We look for the biaxial strain in the (0001) plane that brings the strain normal to the plane of Si3Ge2Sn2C3 (R3m) to 0.71 % (tolerance 0.10 %), calculating with PET-OMat-S in UPET. Only the settings -2, -1, +1 and +2 % are available for runs.

At −1 %, the calculation gives 0.45 %.

A crystal that is stretched in a plane usually gets thinner across it. With the value so far too low, the search continues at −2 %, which yields 1.01 %. Neither −2 % nor −1 % gives a result within the tolerance, although the target 0.71 % lies between them and no setting lies in between. Of the two, −1 % is closer, with 0.45 %. A linear estimate places the target at about −1.5 %.